## Finding the strain along [110] under uniaxial stress at which CeO2 (fluorite) reaches a given mean nearest-neighbour distance

Consider CeO2 (fluorite). Calculations with r2SCAN in VASP are used to find the strain along [110] under uniaxial stress at which its mean nearest-neighbour distance equals 2.334 Å, to within 0.001 Å. In this exercise the calculations can be carried out only at the settings 0, +0.8, +1.6 and +2.4 %, so the answer must be chosen from among these values.

At +1.6 %, the starting point, the result is 2.340 Å.

This is too high, and a single run does not tell us which way to go, so we make a second run at +0.8 %. It gives 2.346 Å.

The straight line through the two latest runs meets the target at about +2.40 %. Taking the nearest available setting, +2.4 %, we find 2.333 Å.

This is within the tolerance of the target, so the search ends here.